Which of 8 crystals that contain barium has an effective electron mass of 0.28 mₑ, within 0.01 mₑ? The candidates are calculated one by one with PBEsol+U in SIESTA. The following table lists the band gap of the candidates, taken from earlier calculations.

| candidate | structure | band gap (eV) |
|---|---|---|
| Ba2SrHfTi2O9 | Cmmm | 2.385 |
| Ba2TiSnO6 | P4/mmm | 1.637 |
| BaSrZrTiO6 | F-43m | 2.529 |
| BaSrCu2S2F2 | P4mm | 2.140 |
| Ba2SrHf2TiO9 | Cmmm | 2.735 |
| BaSrCu4O4 | I-4m2 | 2.014 |
| BaSrTi2O6 | P4/mmm | 2.104 |
| BaCaTi2O6 | P4/mmm | 2.067 |

Among crystals that contain barium, a larger band gap has mostly gone with a larger effective electron mass in earlier results, and the search makes use of this. The search begins with BaSrCu4O4, which gives 0.53 mₑ. As the value exceeds the target, the next candidate is chosen with a smaller band gap. This is Ba2TiSnO6 (1.637 eV), which yields 0.29 mₑ. This identifies the crystal sought, after two runs.